Tuning the work function of ZrSi2 (Cmcm) by thickness of a film with (001) faces

Which thickness of a film with (001) faces brings the work function of ZrSi2 (Cmcm) to 4.329 eV, within 0.004 eV? r2SCAN calculations in GPAW 26.7.0 are made at several settings to find out. Structures used here come from an earlier relaxation with PBE. Runs are available only at 3.7, 5.5, 7.4 and 9.2 Å.

A first calculation at 3.7 Å yields 4.235 eV. The starting setting lay at the limit of the range, and its value was below the target. All remaining candidates lay on one side of it. 7.4 Å was tried next and gave 4.330 eV. This meets the target of 4.329 eV within the tolerance, and the search stops after two runs.